Goal: a minimum direct gap of 4.7 eV ± 0.1 eV among 8 crystals of space group P-6m2. Candidates are calculated one by one (B3LYP, VASP). The crystal structures were relaxed beforehand with PBEsol. Already available for all candidates is the mean atomic mass:

| candidate | mean atomic mass (u) |
|---|---|
| ScAlIn2O6 | 40 |
| KSrGeO3F | 38 |
| ScAlBi2O6 | 59 |
| KSrSiO3F | 32 |
| La2ScAlO6 | 45 |
| Y2ScAlO6 | 35 |
| LaScO3 | 46 |
| KSrCO3F | 29 |

The choice is guided by earlier results for crystals of space group P-6m2: a higher mean atomic mass mostly means a smaller minimum direct gap.

1. Start with LaScO3: 3.8 eV.
2. Below the target, so a lower mean atomic mass is needed: Y2ScAlO6, at 35 u, gives 5.1 eV.
3. The last two results, joined by a straight line, point to a mean atomic mass near 38 u. KSrGeO3F, at 38 u, comes nearest and gives 4.7 eV.

This crystal is therefore the answer, found after three runs.